Question: at which biaxial strain in the (0001) plane does the minimum direct gap of Se (P3_121) reach 1.332 eV, within 0.010 eV? Calculations with r2SCAN+D3(BJ) in GPAW 26.7.0 answer it. Settings are limited to 0, +1, +2 and +3 %.

A first run at +2 % yields 1.435 eV. That is too high, and one run does not show which way to go, so a second run follows at +3 %: 1.515 eV.

From the last two runs, a straight line points to about +0.7 %. Running at the nearest setting, +1 %, gives 1.330 eV. With this result inside the tolerance, the search is complete.